# Choosing the biaxial strain in the (001) plane for AuCl3 (P2_1/c) to reach a set density

For AuCl3 (P2_1/c), the aim is a density of 4.89 g/cm³ within 0.01 g/cm³. The biaxial strain in the (001) plane is varied, and each setting is calculated with PET-MAD-S 1.6+D3(BJ) in UPET. The calculations are restricted to the following settings: 0, +0.75, +1.5 and +2.25 %.

We begin at 0 %, which yields 4.93 g/cm³.

Because stretching a crystal usually lowers its density, a result that is too high tells us which side of the range to try next. We therefore choose +0.75 % and obtain 4.89 g/cm³.

The search is therefore complete after two runs.